Looking through films with (001) faces that contain sulfur for a wanted minimum direct gap

Which of 9 films with (001) faces that contain sulfur has a minimum direct gap of 0.876 eV, within 0.070 eV? The minimum direct gap is calculated with PBE in CP2K, one candidate at a time.

Table of mean nearest-neighbour distances for the candidates, taken from earlier calculations:

```
candidate        crystal structure                     film  mean nearest-neighbour distance (Å)
Hf3S2O4(001)                     –    8 Å, S at the surface                               2.1163
Sn2Pb3S5(001)                    –  15 Å, Sn at the surface                               2.8203
Co2SbAsS2(001)                P2_1                   17.2 Å                               2.3096
Si5S2O8(001)                     –    9 Å, S at the surface                               1.6737
Pb3Se2S(001)                  Immm                   13.0 Å                               2.8685
Ti3S2O4(001)                     –    7 Å, S at the surface                               2.0194
Ca3Mo3S4O8(001)                  –    8 Å, S at the surface                               1.9770
PtSnS(001)                   P2_13                    6.1 Å                               2.4225
PbS(001)                         –  15 Å, Pb at the surface                               2.8816
```

In earlier results for films with (001) faces that contain sulfur, a smaller minimum direct gap was mostly found together with a larger mean nearest-neighbour distance. This steers the choice. Began with Si5S2O8(001) and got 3.374 eV. Too high, so next a crystal with a larger mean nearest-neighbour distance: Sn2Pb3S5(001) (mean nearest-neighbour distance 2.8203 Å), which gives 0.485 eV. Since the last result is too low, tried PtSnS(001) (a smaller mean nearest-neighbour distance, 2.4225 Å) and got 0.891 eV. Match found: this is the crystal that was looked for. Search closed.